We want a crystal among 14 crystals that contain silicon whose minimum direct gap is 1.0 eV to within 0.2 eV. Each candidate is calculated separately with TPSS in Quantum ESPRESSO. Before these calculations, the structures were relaxed with r2SCAN.

The mean atomic mass of each candidate is known in advance and given below.

| candidate | structure | mean atomic mass (u) |
|---|---|---|
| SiO2 | P6_222 | 20 |
| HfSiO4 | P-3m1 | 45 |
| KLaSiS4 | P2_1/m | 48 |
| SiC | P6_3mc | 20 |
| ZrSiC2 | P6_3mc | 36 |
| Rb2PtSi2 | P-3m1 | 84 |
| HfSi2O6 | C2 | 37 |
| SiC | zinc blende | 20 |
| ZnSiN2 | Pna2_1 | 30 |
| SiO2 | Cc | 20 |
| HfSiC2 | P6_3mc | 58 |
| TiSi2O6 | C2 | 22 |
| HfSiO4 | I4_1/amd | 45 |
| ZnSiO3 | Cm | 28 |

Among crystals that contain silicon, a higher mean atomic mass has mostly gone with a smaller minimum direct gap in earlier results, and the search uses this.

The first candidate is TiSi2O6, with a minimum direct gap of 4.6 eV. This is too high, so the next candidate has a higher mean atomic mass: KLaSiS4, at 48 u. It gives 2.9 eV. A linear estimate from the last two results places the target near a mean atomic mass of 77 u. The closest candidate left is Rb2PtSi2, at 84 u, which yields 0.2 eV. The last result is below the target, so HfSiC2 follows, whose mean atomic mass of 58 u is lower. It yields 1.1 eV. This crystal is the match, and the search concludes.